Which of the crystals that contain selenium has the wanted bulk modulus

We're looking among 11 crystals that contain selenium for one with a bulk modulus of 59.2 GPa, give or take 1.0 GPa. Each candidate is calculated with Stillinger-Weber in LAMMPS 22 Jul 2025, one after the other. So before starting, here is the volume per atom of each candidate, as found in earlier calculations.

| candidate | structure | volume per atom (Å³) |
|---|---|---|
| Zn2Cd4Se3S3 | Pm | 24.489 |
| CdHg4Te4Se | I-4 | 32.577 |
| CdHg6Te4Se3 | R3m | 31.277 |
| Zn2Hg3Se2S3 | R3m | 24.233 |
| ZnCdHgSe3 | P3m1 | 26.032 |
| Zn2TeSe | Pmn2_1 | 25.598 |
| Cd4SeS3 | Amm2 | 25.526 |
| ZnHgSe2 | R3m | 25.274 |
| ZnCd8Hg3Se10S2 | P1 | 26.871 |
| ZnCdHgSe3 | C222_1 | 26.079 |
| Cd5Se4S | R3m | 27.094 |

For crystals that contain selenium, the volume per atom and the bulk modulus have mostly moved in opposite directions in earlier results: a larger volume per atom, a lower bulk modulus. That tells us where to look next.

We start with ZnCdHgSe3 (C222_1), and its bulk modulus comes out at 56.6 GPa. The value is below the target, so we move to ZnHgSe2, with its smaller volume per atom of 25.274 Å³. It gives 58.9 GPa. This result falls within the tolerance, which makes this crystal the one being looked for.